We determine the strain along [110] under uniaxial stress at which the volume per atom of SrTiO3 (cubic perovskite) reaches 11.926 Å³, within 0.008 Å³, using PBEsol calculations in VASP 6.6.1. Calculations are available only at -0.8, 0, +0.8 and +1.6 %.

We begin at 0 %, which gives 11.826 Å³. The value so far is too low. Since stretching a crystal usually gives it more volume, the next run used +0.8 %, which gave 11.876 Å³.

A straight line through the two most recent points meets the target near +1.60 %. The run at +1.6 %, the nearest possible setting, yields 11.927 Å³. This value falls within the tolerance, and no further runs are needed.

The table below lists every run described above, in chronological order.

| strain (%) | volume per atom (Å³) |
|---|---|
| 0 | 11.826 |
| 0.8 | 11.876 |
| 1.6 | 11.927 |